The task is to find the biaxial strain in the (0001) plane that brings the minimum direct gap of Si3Ge3N8 (P-6) to 4.910 eV, within 0.040 eV. Each run is a calculation with HSE06@PBE in GPAW. Each structure had first been relaxed with a different method, PBEsol. The choice of setting is limited. A run can be made at -2, -1, 0, +1 and +2 % only.

At 0 %, the starting point, the value is 4.763 eV.

The value is too low, but one run gives no direction. A further run at +2 % is needed. It yields 4.263 eV.

A straight line through the last two runs reaches the target at about -0.6 %. The nearest available setting is -1 %. It gives 4.932 eV.

The target of 4.910 eV is thus met. The search required three runs.